In4SbAs3 (Amm2): locating the biaxial strain in the (001) plane that yields a chosen density

The aim is to find the biaxial strain in the (001) plane that brings the density of In4SbAs3 (Amm2) to 5.73 g/cm³, within a tolerance of 0.01 g/cm³. The calculations are carried out with PBEsol in GPAW. Only the settings -4.5, -3, -1.5 and 0 % were available for the calculations.

Starting at 0 %, the calculation yielded 5.65 g/cm³. It is known that stretching a crystal usually lowers its density. As the present value is too low, the search moved to -1.5 %, which gave 5.73 g/cm³. The target is thus met within the tolerance, and the search concludes.